Search among crystals of three elements for a given density

The aim is to find which of 16 crystals of three elements has a density of 4.27 g/cm³, within 0.40 g/cm³. The density is calculated for one candidate at a time with PET-OMAD-S in UPET.

The candidates and their known mean atomic mass are as follows.

| candidate | mean atomic mass (u) |
|---|---|
| Zn2HgSe3 (Imm2) | 95 |
| Nb3CN2 (Amm2) | 53 |
| Ni3Cu3Sn2 (Pmm2) | 76 |
| Li6MgCl8 (Fm-3m) | 23 |
| Zr2Al3Sn3 (P-4m2) | 77 |
| B3SbN4 (P-43m) | 26 |
| ZnSiSb2 (P3m1) | 84 |
| Hf2TaC3 (Immm) | 96 |
| In4BiP3 (I-42m) | 95 |
| NbSbTe4 (Cmmm) | 121 |
| Sn4PbS5 (I4/mmm) | 84 |
| K2WCl6 (Fm-3m) | 53 |
| LuPtSn (P-62m) | 163 |
| MgZnSe2 (R3m) | 62 |
| TaNbP2 (R-3m) | 84 |
| MgZnO2 (P3m1) | 30 |

In earlier results for crystals of three elements, the mean atomic mass and the density mostly rise together: a higher mean atomic mass comes with a higher density. This is used to select candidates.

Starting with Zr2Al3Sn3, the result is 6.46 g/cm³.

The value exceeds the target, so the search moves to a lower mean atomic mass. Nb3CN2, at 53 u, gives 7.67 g/cm³.

The value for Nb3CN2 went the wrong way, which shows that mean atomic mass does not fully determine the result. The search continues. To bring the value down, Li6MgCl8 is calculated next, with a lower mean atomic mass of 23 u. It yields 2.20 g/cm³.

Joining the two most recent results by a straight line indicates a mean atomic mass of about 34 u. Among those left, MgZnO2 (30 u) lies nearest and gives 4.26 g/cm³.

The value falls inside the tolerance. This is the crystal the search was for.